# Which biaxial strain in the (0001) plane gives Ti2SnC (P6_3/mmc) the wanted density

Goal: find the biaxial strain in the (0001) plane at which the density of Ti2SnC (P6_3/mmc) reaches 6.36 g/cm³, within 0.01 g/cm³. Calculations with PET-MAD-S 1.6 in UPET are used to answer this. Available settings for the runs: -0.8, 0, +0.8 and +1.6 %, and no others.

Run 1, at 0 %, comes out at 6.28 g/cm³.

With the value too low and the fact that stretching a crystal usually lowers its density, -0.8 % is the next setting to run. It yields 6.36 g/cm³. That is within tolerance, so the search stops here.